### Finding the thickness of a film with (11-20) faces that gives MgHgSe2 (R3m) a desired minimum direct gap

The question here is at which thickness of a film with (11-20) faces the minimum direct gap of MgHgSe2 (R3m) reaches 2.175 eV, within 0.020 eV. Calculations with HSE06@PBE in GPAW are used to answer it. These calculations start from structures previously relaxed with r2SCAN. Calculations are available only at the following settings: 4.3, 6.4, 8.6 and 10.7 Å.

A first calculation at 6.4 Å yields 2.227 eV. The value is above the target, but a single run does not show the direction, so we try 8.6 Å next and obtain 2.173 eV. With that, the target is met within the tolerance, and the search ends.